## Selecting a crystal by bulk modulus from among crystals of space group Cm that contain sulfur

Which of the 11 crystals of space group Cm that contain sulfur has a bulk modulus of 49.01 GPa, to within 2.00 GPa? The bulk modulus is calculated for one candidate at a time with PBEsol in VASP.

Earlier calculations give the following values of volume per atom for the candidates.

| candidate | volume per atom (Å³) |
|---|---|
| Al2Se2S | 23.4 |
| Ag2HgSiTe3S | 28.1 |
| Mg2Zn2Te3S | 27.8 |
| Na2HgSnSe3S | 26.7 |
| Ga4Te2Se3S | 27.4 |
| Zn2SeS | 20.8 |
| Hg2SeS | 27.2 |
| Mg2SeS | 24.3 |
| GeSnS2 | 21.4 |
| Cd2SeS | 26.5 |
| Zn5SeS4 | 19.8 |

Earlier results for crystals of space group Cm that contain sulfur show that those with a larger volume per atom mostly have a lower bulk modulus, and this guides the choice of the next candidate. The first candidate is Ga4Te2Se3S, with a calculated bulk modulus of 24.61 GPa. As the value falls short of the target, a crystal with a smaller volume per atom is chosen next. This is Al2Se2S, at 23.4 Å³, and the result is 32.15 GPa. The last result is short of the target, so the search moves to Zn2SeS, which has a smaller volume per atom (20.8 Å³). It returns 71.82 GPa. A linear estimate from the last two results suggests a volume per atom of roughly 22.3 Å³. The nearest remaining candidate is GeSnS2, at 21.4 Å³, which yields 49.45 GPa. As this falls within the tolerance, the search ends with this crystal after four runs.